The aim was to find, among 15 point defects in crystals that contain lead, a crystal whose maximum gap near the Fermi level equals 1.68 eV to within 0.10 eV. Each candidate was calculated in turn using r2SCAN in the unnamed code.

For reference, the previously calculated distance to the site's neighbours of each candidate is given in the table.

```
candidate,crystal structure,defect,mean distance to neighbours (Å)
ZrTi2Pb3O9,Cmm2,"Ta-doped, cell of 30 atoms",1.86
Pb5Se3S2,C2/m,"Bi-doped, cell of 30 atoms",2.93
Pb5Te3Se2,R-3m,"Li-doped, cell of 30 atoms",3.03
MgPbTeSe,R3m,"Ga-doped, cell of 28 atoms",3.13
PbTiO3,P2_1/m,"Sn-doped, cell of 30 atoms",2.38
Pb2Bi2Te5,Cm,"Sn-doped, cell of 36 atoms",3.15
CaMo2PbO8,I-4,6.25% Cl,2.41
SnPb5Te4S2,Pm,"Sb-doped, cell of 24 atoms",3.14
Pb7Se2S5,P-1,"Bi-doped, cell of 28 atoms",2.91
PbO2,Pa-3,25% Ge,1.93
Pb3Se2S,Immm,"Li-doped, cell of 30 atoms",2.99
HfTiPb2O6,I4mm,"In-doped, cell of 40 atoms",2.65
CdPb4Te5,I4/m,"Sb-doped, cell of 40 atoms",3.10
MgZr2PbS6,Pmm2,"Ta-doped, cell of 30 atoms",2.42
ZrTiPb2O6,P4mm,"In-doped, cell of 30 atoms",2.29
```

In previous work on point defects in crystals that contain lead, crystals with a larger distance to the site's neighbours were found for the most part to have a smaller maximum gap near the Fermi level. This observation informed the order in which candidates were examined.

Sb-doped CdPb4Te5 was calculated first, with a maximum gap near the Fermi level of 0.23 eV. Since the value was too low, Sn-doped PbTiO3 was calculated next, its distance to the site's neighbours of 2.38 Å being smaller. The result was 2.73 eV. Joining the last two results by a straight line gives a distance to the site's neighbours of approximately 2.68 Å for the target. The candidate nearest to this, In-doped HfTiPb2O6 (2.65 Å), returned 0.85 eV. A linear estimate based on the two latest results puts the target near a distance to the site's neighbours of 2.53 Å. The nearest remaining candidate is Ta-doped MgZr2PbS6, with 2.42 Å, which yielded 1.63 eV. As the value lies within the tolerance, this is the crystal sought, found after four runs.